## The pressure at which SiGeO4 (P2_12_12) reaches the band gap I was after

For SiGeO4 (P2_12_12), I searched for the pressure that sets its band gap to 3.02 eV, within 0.02 eV, using revPBE+D3(BJ) in VASP. The structures themselves come from an earlier relaxation with PBE. The settings available to me were limited to 0, 2, 4 and 8 GPa.

My first run, at 0 GPa, gives 2.93 eV. Because I had started at an extreme setting and fallen short, there was only one direction left to go. I moved to 4 GPa and obtained 3.13 eV.

By a straight line through the last two points, the target should lie around 1.8 GPa. At 2 GPa, the nearest setting, the result is 3.03 eV. That result lies within the tolerance, so three runs were all it took.